This section follows a search for the biaxial strain in the (100) plane at which the strain normal to the plane of NiPdSiGe (Pmn2_1) equals 1.622 % within 0.200 %, using PET-OMat-S in UPET 0.3.1. Runs exist for -1, -0.5, +0.5 and +1 % and for no other settings, so the question has to be answered on this grid.

The first run, at +0.5 %, gives −0.764 %. Our current result is too low. We know from physics that a crystal that is stretched in a plane usually gets thinner across it. This points to −1 % as the next setting, and the calculation gives 1.669 %. With 1.669 % at −1 %, the target of 1.622 % is met, and the search ends after two runs.